Among 8 crystals of space group I-4m2 that contain arsenic, a crystal with a band gap of 0.56 eV, within 0.06 eV, was sought. Candidates were calculated one after another with HSE06 in VASP. The crystal structures had been relaxed beforehand with PBEsol. The known values of mean atomic mass for the candidates were:

| candidate | mean atomic mass (u) |
|---|---|
| Ga2InSbAs2 | 88 |
| Al3As2P | 44 |
| Ga3As2P | 65 |
| In2BAs2P | 70 |
| Al2GaSb2As | 74 |
| GaIn2As3 | 87 |
| In3As2P | 88 |
| Al5As2P3 | 38 |

For crystals of space group I-4m2 that contain arsenic, earlier results showed that the band gap was mostly smaller where the mean atomic mass was higher. The search made use of this.

First, Ga3As2P was calculated, giving 1.85 eV. Since the value was above the target, the search moved to a higher mean atomic mass with Ga2InSbAs2, at 88 u, which gave 0.53 eV. This crystal met the tolerance, and the search stopped after two runs.